We sought the share of Li replaced by Mg at which the bulk modulus of Li (bcc) reaches 12.70 GPa to within 0.40 GPa, using PET-MAD-S 1.6 calculations in UPET. Runs are available at 0, 12.5, 62.5, 87.5 and 100 % and at no other settings.

We began at 100 %, which yielded 37.14 GPa. An extreme setting was used for the first run, and its value exceeded the target. The remaining candidates therefore all lay to one side of it. Moving to 62.5 % gave 29.58 GPa. Since the step did not go far enough, the next point was taken beyond it, at 0 %, giving 11.83 GPa. Since the target falls between the values obtained at 0 % and 62.5 %, we chose 12.5 %, which lies between them, and obtained 13.92 GPa. Although the target of 12.70 GPa is bracketed by the results for 0 % and 12.5 %, two neighbouring settings, neither lies within the tolerance, so the search stops without a match. The closest result is 11.83 GPa, obtained with 0 %. Interpolating linearly, the target would be reached at roughly 5 %.